**Adjustment of share of Li replaced by Na to reach a set lattice parameter a for Li (bcc)**

Calculations with PBE in VASP were used to find at which share of Li replaced by Na the lattice parameter a of Li (bcc) came to 3.68 Å, within 0.04 Å. The available settings were limited to 0, 25, 75 and 100 %, and no runs were made at other values.

The first run, at 75 %, gave 4.01 Å. The result exceeded the target, but one run alone did not indicate the direction. A second run at 25 % gave 3.66 Å. This met the tolerance, and the search stopped after two runs.